At which share of Ti replaced by Sc does the density of Ti (hcp) reach 4.42 g/cm³, within 0.08 g/cm³? This is determined by calculations with r2SCAN in VASP 6.6.1. Only the settings 0, 12.5, 50, 87.5 and 100 % are available for calculation.

Run 1, at 50 %: 3.73 g/cm³. Too low, but one run does not show which way to go. At 100 %, 2.99 g/cm³ is obtained. By a straight line through the two latest results, the target lies at about 3 %. The run at 0 %, nearest to it, gives 4.59 g/cm³. The last two runs, joined by a straight line, put the target near 11 %. At 12.5 %, the nearest available setting, 4.38 g/cm³ is obtained. This is within the tolerance, and the search ends.